The goal was to identify which of 12 crystals that contain zinc has a volume per atom of 15.142 Å³ to within 0.700 Å³. For this purpose, the volume per atom was calculated with PBEsol in VASP, one candidate after another.

The mean atomic mass of each candidate is already known and is listed in the following table.

| candidate | structure | mean atomic mass (u) |
|---|---|---|
| ZnCd3Te4 | P-43m | 114 |
| Sc2ZnCuSi4 | P-4m2 | 41 |
| CaHf2ZnO6 | P4/mmm | 56 |
| ZnPb5Te6 | C2/m | 156 |
| Y4ZnAs4O | P-43m | 74 |
| Mg3ZnTe4 | R-3m | 81 |
| Mg3Zn2CdO6 | P31m | 34 |
| Zn3Cd3Se5S | P3m1 | 80 |
| MgZn4SeS4 | R3m | 49 |
| HfZn3 | P6_3/mmc | 94 |
| Mg2Zn2CdTe5 | Pm | 93 |
| ZnCoTe2 | P-3m1 | 95 |

Earlier results for crystals that contain zinc show that those with a higher mean atomic mass mostly also have a larger volume per atom, and this trend guided the choice among the candidates.

We began with Mg2Zn2CdTe5, for which the calculation yields 31.323 Å³.

As the value lies above the target, the search continued with Mg3Zn2CdO6, which has a lower mean atomic mass of 34 u and gives 12.520 Å³.

A straight line through the last two results puts the target at a mean atomic mass of about 42 u. Of the candidates left, Sc2ZnCuSi4 comes nearest, with 41 u. It gives 15.237 Å³.

With agreement within the tolerance, this crystal is the one sought, found after three runs.